# Searching among crystals of three elements for a chosen minimum optical phonon frequency

Which of 12 crystals of three elements has a minimum optical phonon frequency of 122.26 cm⁻¹, within 4.00 cm⁻¹? We answer this by calculating candidates one by one with PET-OMat-S in UPET 0.3.1. We begin from the bulk modulus of each candidate, known from earlier calculations and shown in the table below.

| candidate | bulk modulus (GPa) |
|---|---|
| Ti3CN2 (C2/m) | 254.65 |
| Ag3Au3Sb2 (P-6m2) | 86.04 |
| Zr6ZnNi (Pm-3) | 94.19 |
| TaFe2B4 (Immm) | 261.90 |
| AlB4P5 (Cm) | 126.70 |
| ScZrHf2 (Pmm2) | 88.30 |
| V2GaC (R3m) | 162.44 |
| YScSn (I4/mmm) | 61.09 |
| NiIrGe2 (P2_1/m) | 145.93 |
| NbCo6Mo (P-6m2) | 222.83 |
| W2MoC3 (P-6m2) | 366.04 |
| ThGa2Ru2 (I4/mmm) | 137.15 |

Earlier results for crystals of three elements show that those with a higher bulk modulus mostly have a higher minimum optical phonon frequency. This guides the choice of the next candidate.

1. Starting with NiIrGe2, we obtain 74.14 cm⁻¹.
2. Since the result is too low, we move to Ti3CN2, whose bulk modulus of 254.65 GPa is higher. Its result is 173.09 cm⁻¹.
3. Joining the two most recent results by a straight line, the target should lie at a bulk modulus of roughly 198.80 GPa. We therefore try NbCo6Mo (222.83 GPa) and obtain 123.01 cm⁻¹.

It matches the target of 122.26 cm⁻¹, and the search stops with this crystal.